The formation energy is calculated with MACE-MPA-0 in MACE for one candidate at a time, until one of 10 crystals with the rock-salt structure that contain tellurium gives -0.29 eV/atom within 0.07 eV/atom.

Values of volume per atom already calculated for the candidates are collected in the following table.

| candidate | volume per atom (Å³) |
|---|---|
| GeTe | 27.1 |
| ZrTe | 25.7 |
| CdTe | 29.0 |
| AsTe | 25.9 |
| BaTe | 44.4 |
| AgTe | 25.2 |
| SrTe | 37.9 |
| PbTe | 35.4 |
| EuTe | 34.7 |
| InTe | 31.2 |

For crystals with the rock-salt structure that contain tellurium, earlier calculations indicate that the formation energy is mostly lower where the volume per atom is larger. Candidates are selected with this in mind.

For GeTe, the first candidate, the formation energy comes out as -0.10 eV/atom. Too high. A larger volume per atom is chosen next, that of CdTe (29.0 Å³), which yields -0.31 eV/atom. The search among the crystals ends here, since this one fulfils the condition.